At which biaxial strain in its plane does the film height of MgPbO2 (single layer) come to 1.495 Å, within 0.010 Å? We answer this with PBEsol calculations in VASP. Runs are possible only at -3, -1.5, 0, +1.5 and +3 %.

At 0 %, the first run gives 1.546 Å. Too high. One point gives no direction, so the second run is at +3 %, giving 1.446 Å.

A linear estimate from the last two runs puts the target near +1.5 %. We run at +1.5 %, the closest available setting, and get 1.496 Å. The target, 1.495 Å, is met within tolerance. Search complete.